Which of 15 crystals that contain osmium has a density of 4.91 g/cm³ within 0.20 g/cm³? To answer this, candidates were calculated one after another using MACE-MPA-0 as implemented in MACE. The mean atomic mass of each candidate is already known and is listed below.

| candidate | mean atomic mass (u) |
|---|---|
| Sr2ZrOsO6 (P4/mmm) | 55 |
| CaOsS3 (cubic perovskite) | 65 |
| LaOs4P12 (Im-3) | 75 |
| OsTeSe (Pmn2_1) | 132 |
| Sr2TiOsS6 (I4/m) | 61 |
| CoNiOsSi6 (P3m1) | 53 |
| Zr2CuOs (P4/mmm) | 109 |
| Ca2OsH6 (Fm-3m) | 31 |
| CaOs4Sb12 (Im-3) | 133 |
| LaOs2Si2 (I4/mmm) | 115 |
| SrZnOsO4 (I4mm) | 58 |
| Sr2HgOsO6 (Fm-3m) | 66 |
| YOs2 (P6_3/mmc) | 156 |
| OsAsP (Pmn2_1) | 99 |
| SrMgOsO4 (I4mm) | 52 |

Previous results for crystals that contain osmium show a general tendency for the density to be higher when the mean atomic mass is higher, and candidates were chosen with this in mind.

The calculation for Zr2CuOs, the first candidate, gives 10.22 g/cm³.

Since the result is too high, a candidate with a lower mean atomic mass was selected, namely SrMgOsO4 (52 u), which gives 6.72 g/cm³.

Being above the target, this result points to a lower mean atomic mass. Ca2OsH6, with 31 u, was therefore calculated next and gives 4.79 g/cm³.

This crystal is therefore the one sought, and the search ends here.